## Screening crystals of space group Pm for effective electron mass

Problem: find one of 8 crystals of space group Pm with an effective electron mass of 0.080 mₑ, allowing 0.006 mₑ. Calculations use LDA in VASP, one candidate at a time. The band gap of each candidate is known from earlier calculations and is listed below.

\begin{tabular}{lr}
\hline
candidate & band gap (eV) \\
\hline
Zn5CdHg2S8 & 0.89 \\
Zn5Cd3S8 & 1.52 \\
Zn3BeCd4Te8 & 0.98 \\
YAlGa2N4 & 1.72 \\
YAlGa2P4 & 0.81 \\
Mg3Cd5S8 & 1.64 \\
AlIn7As2P6 & 0.56 \\
YAlGa2As4 & 0.41 \\
\hline
\end{tabular}

Earlier results for crystals of space group Pm show that those with a larger band gap mostly have a larger effective electron mass. This guides the choice of the next candidate.

The first run concerns Zn5CdHg2S8 and gives 0.123 mₑ. This result is too high. A crystal with a smaller band gap is tried next. That is YAlGa2P4, with a band gap of 0.81 eV. It gives 0.392 mₑ. YAlGa2P4 does not follow the expected trend, and its result lies further from the target. Factors other than the band gap play a part. We continue. To bring the value down, the search turns to YAlGa2As4, which has a smaller band gap of 0.41 eV. Its result is 0.082 mₑ. Since this agrees with the target 0.080 mₑ, the crystal sought has been found.